For TaCo3 (Cu3Au type), which biaxial strain in the (110) plane brings the volume per atom to 12.242 Å³, give or take 0.020 Å³? We find out by running EAM in LAMMPS. Keep in mind that the runs are limited to -0.75, 0, +0.75 and +1.5 %.

The first run, at 0 %, gives 12.333 Å³.

So far the result is too high. We know that stretching a crystal usually gives it more volume. That points us to -0.75 %, and this run gives 12.233 Å³.

That is within the tolerance, so the search ends here after two runs.

If we interpolate between the runs, the value hits 12.242 Å³ exactly at roughly -0.682 %.